Goal: find the pressure that brings the lattice parameter b of MgZrTiO5 (Cmc2_1) to 10.04 Å, give or take 0.01 Å. Method: rigid-ion Morse, code: LAMMPS 22 Jul 2025. Only 0, 2, 4 and 8 GPa are available as settings for a run.

We start at 0 GPa and get 10.09 Å. The value so far is too high. Since pressure usually shortens the lattice parameters, the next setting to try is 2 GPa, which gives 10.04 Å. That meets the target of 10.04 Å within the tolerance, so no further runs are needed.